A crystal with a density of states near the Fermi level of 0.51 states/eV per atom, within 0.04 states/eV per atom, was sought among 9 films that contain titanium. The density of states near the Fermi level was calculated for one candidate after another with r2SCAN in the unnamed code. The table below gives the mean nearest-neighbour distance for each candidate, as obtained in earlier calculations.

| candidate | crystal structure | film | mean nearest-neighbour distance (Å) |
|---|---|---|---|
| MgTi(110) | CsCl type | 14.1 Å | 2.839 |
| Ti2N(110) | rutile | 10.4 Å | 2.042 |
| TiSe(001) | Pnma | 12.5 Å | 2.539 |
| TiNbCN(11-20) | R3m | 4.6 Å | 2.076 |
| ZrTiSi4(010) | Amm2 | 7.2 Å | 2.485 |
| TiTaNb2C4(110) | P4mm | 6.6 Å | 2.136 |
| TiNbSi4(010) | Amm2 | 5.3 Å | 2.477 |
| TiSi2(110) | Fddd | 6.2 Å | 2.388 |
| Ti3Au(111) | Cu3Au type | 9.3 Å | 2.833 |

For films that contain titanium, a larger mean nearest-neighbour distance has been found in earlier results to go mostly with a higher density of states near the Fermi level. The choice was guided by this.

The first calculation was done for TiNbSi4(010) and gave a density of states near the Fermi level of 0.60 states/eV per atom. To bring the result down, TiTaNb2C4(110) was taken next, as its mean nearest-neighbour distance of 2.136 Å is smaller. It gave 0.28 states/eV per atom. A straight line through the last two results puts the target at a mean nearest-neighbour distance of about 2.381 Å. Of the candidates left, TiSi2(110) comes nearest (2.388 Å), and it gave 0.43 states/eV per atom. Based on the runs so far and the rule that guided them, a mean nearest-neighbour distance between 2.388 Å and 2.477 Å would be required. None of the remaining candidates lies in that interval, so the search has been ended. TiSi2(110) came closest, at 0.43 states/eV per atom.